At which isotropic strain does the minimum direct gap of Ga2O3 (corundum) reach 1.72 eV, within 0.04 eV? Calculations with PBE in the unnamed plane-wave code answer this. Runs are possible only at 0, +0.75, +2.25 and +3 %.

At 0 %, the first run yields 2.63 eV. The first run at an extreme setting gave a value that was too high. This leaves settings on one side only. We therefore try +2.25 %. The result is 1.94 eV. Drawing a straight line through the last two results gives about +2.97 %. The nearest setting we can use is +3 %. There the value is 1.73 eV. The tolerance is met, so the search ends. It took three runs in total.